## The share of Ag replaced by Na at which AlAg2BS4 (I-4) attains a given onset of strong absorption

At what share of Ag replaced by Na does the onset of strong absorption of AlAg2BS4 (I-4) come to 4.27 eV, within 0.07 eV? This is settled by calculations with r2SCAN in VASP 6.6.1. No settings other than 0, 25, 50, 75 and 100 % were accessible to the calculations.

A first calculation at 25 % gives 3.53 eV. The value falls short of the target, and the way to go is not yet known. A run at 0 % gives 3.47 eV.

The direction was wrong, so 50 %, on the other side, is tried next. It gives 3.55 eV. The last step went the right way but not far enough, so the next run is at 75 %. It gives 4.25 eV. This falls within the tolerance, which concludes the search.